For Al3In2As3P2 (R3m), the pressure is sought at which the band gap comes to 0.498 eV, with a tolerance of 0.020 eV. The runs are PBEsol+D3 calculations performed in SIESTA. The available runs are restricted to 0, 2, 4 and 8 GPa, and no intermediate settings can be computed.

The search begins at 0 GPa, where the value is 0.871 eV.
The search began at an extreme of the available settings. The value obtained there was too high, which leaves only settings on one side. Of these, 4 GPa is taken next and gives 0.680 eV.
A linear estimate from the last two runs gives about 7.8 GPa. Since 8 GPa is the nearest available setting, it is used next, yielding 0.505 eV.
The result is within the tolerance, so the search is complete after three runs.